### Matching a wanted effective electron mass among crystals that contain caesium

Goal: find which of 12 crystals that contain caesium has an effective electron mass of 0.49 mₑ, within 0.01 mₑ. Candidates are calculated one at a time with PBE in FLEUR. The crystal structures were relaxed beforehand with r2SCAN. The table lists the band gap of each candidate as obtained in earlier calculations.

| candidate | structure | band gap (eV) |
|---|---|---|
| CsNaSe | half-Heusler | 1.56 |
| CsRbH2 | P4/mmm | 2.15 |
| CsPbI3 | cubic perovskite | 1.42 |
| Cs3NaH4 | Pmmm | 1.68 |
| CsCdF3 | cubic perovskite | 3.37 |
| Cs2AgAuO2 | C2/m | 1.49 |
| CsI | CsCl type | 3.79 |
| CsPbI2Cl | P4/mmm | 1.47 |
| CsPbCl3 | cubic perovskite | 2.09 |
| CsPbICl2 | P4/mmm | 1.57 |
| CsCdBr3 | cubic perovskite | 0.78 |
| CsSnI2Cl | P4/mmm | 0.35 |

The choice is guided by earlier results for crystals that contain caesium: there, a larger band gap mostly means a larger effective electron mass.

1. The first calculation, for CsNaSe, gives 0.30 mₑ.
2. Below target. The next candidate, CsRbH2, has a larger band gap of 2.15 eV and gives 0.49 mₑ.

With the target, 0.49 mₑ, met, this is the crystal sought. The search ends after two runs.